Finding the share of P replaced by Sb that gives AlInAsP (P3m1) a desired density

The question here is at which share of P replaced by Sb the density of AlInAsP (P3m1) reaches 4.54 g/cm³, within 0.03 g/cm³. Calculations with PET-OMat-S+D3(BJ) in UPET 0.3.1 are used to answer it. Calculations are available only at the following settings: 0, 33.3, 66.7 and 100 %.

At 100 %, the first run gives 4.88 g/cm³.

Starting at the limit of the range, the first run gave too high a value. The remaining settings all lie on one side of it. Of these, 66.7 % comes next. Its run gives 4.73 g/cm³.

A linear estimate from the last two points puts the target near 25 %, so we run at 33.3 %, the closest setting, and obtain 4.53 g/cm³.

This is close enough to 4.54 g/cm³ to end the search, which took three runs in total.